## Tuning the electron affinity of GaAs (zinc blende) through the thickness of a film with (110) faces

The aim is to find the thickness of a film with (110) faces at which the electron affinity of GaAs (zinc blende) reaches 3.99 eV, within 0.04 eV. Calculations with PBEsol in GPAW 26.7.0 are used to answer this. The calculations used crystal structures that had been relaxed beforehand with r2SCAN. The choice is limited to 6.1, 10.2, 14.3 and 18.4 Å, because runs were possible only at these settings.

A first run at 14.3 Å results in 4.10 eV.

Too high so far, and with only one run the direction is not known. A second run at 10.2 Å gives 4.11 eV.

The last step led away from the target. Switching to the other side at 18.4 Å gives 3.98 eV.

The target is reached at 18.4 Å, where the value is 3.98 eV. The search took three runs.